**Target maximum zone-centre phonon frequency without LO shift: candidates from crystals of three elements**

The question is which of 11 crystals of three elements has a maximum zone-centre phonon frequency without LO shift of 575.55 cm⁻¹, to within 10.00 cm⁻¹. The maximum zone-centre phonon frequency without LO shift is calculated for one candidate at a time with PET-MAD-S 1.6 in UPET.

Known values of mean atomic mass for all candidates:

| candidate | mean atomic mass (u) |
|---|---|
| HfWSi4 (F222) | 79.1 |
| Hf2Si3Ge5 (R3m) | 80.4 |
| TiVC (R3m) | 36.9 |
| NbW2Si6 (C222) | 69.9 |
| K2PtSi2 (P-3m1) | 65.9 |
| Zr3HfSi4 (Pmm2) | 70.6 |
| Ga3As2N (P3m1) | 62.2 |
| GePb2C (P3m1) | 124.8 |
| AlGa7Sb8 (Pmm2) | 93.1 |
| Ti4MoN5 (C2/m) | 35.7 |
| Ti4C3N (Pm-3m) | 30.2 |

As a guide: in earlier results for crystals of three elements, a higher mean atomic mass usually came with a lower maximum zone-centre phonon frequency without LO shift.

1. First up is NbW2Si6, which gives 426.19 cm⁻¹.
2. The value falls short, so we pick TiVC, with a lower mean atomic mass of 36.9 u. Result: 681.68 cm⁻¹.
3. Since that is too high, Ga3As2N is run next for its higher mean atomic mass (62.2 u). It gives 578.98 cm⁻¹.

That matches the target of 575.55 cm⁻¹. Search closed after three runs.